Search among 8 sheets that contain copper for one with a band gap of 1.950 eV, with a tolerance of 0.070 eV. The band gap of each candidate is calculated in turn, with r2SCAN+D3(BJ) in the unnamed code.

The table below collects the mean nearest-neighbour distance of each candidate, known from previous calculations.

| candidate | form | mean nearest-neighbour distance (Å) |
|---|---|---|
| Cu2WP2Cl2 | single layer | 2.2658 |
| CuTe | 2 layers | 2.5835 |
| Ca2CuBr2O2 | 3 layers | 2.3722 |
| CuCl2 | 3 layers | 2.2772 |
| CuSnO2 | 4 layers | 1.9969 |
| Cu2Bi2SeSO2 | 2 layers | 2.3184 |
| Cu2WS4 | single layer | 2.2527 |
| Cu2SO4 | 2 layers | 1.5945 |

Within sheets that contain copper, earlier results mostly pair a larger mean nearest-neighbour distance with a smaller band gap. The selection follows this. First candidate: Cu2Bi2SeSO2, with a band gap of 0.000 eV. Since this falls short, a candidate with a smaller mean nearest-neighbour distance is chosen: Cu2SO4 (1.5945 Å), which returns 1.931 eV. That matches the target within tolerance, and the search ends with this crystal.